Search over pressure for a target lattice parameter a in SiGeO4 (P-3m1)

Task for SiGeO4 (P-3m1): tune the pressure until the lattice parameter a hits 5.356 Å, within 0.004 Å. All runs use rigid-ion Morse in LAMMPS. We can run the calculations only at 0, 2, 4 and 6 GPa.

At 6 GPa the calculation returns 5.332 Å. So far the value is too low, and pressure usually shortens the lattice parameters. This points to 2 GPa as the next setting. It gives 5.388 Å. The linear estimate from the last two runs points to 4.3 GPa. We run at 4 GPa, the closest setting we have, and get 5.359 Å. The value is close enough to 5.356 Å, so the search closes after three runs.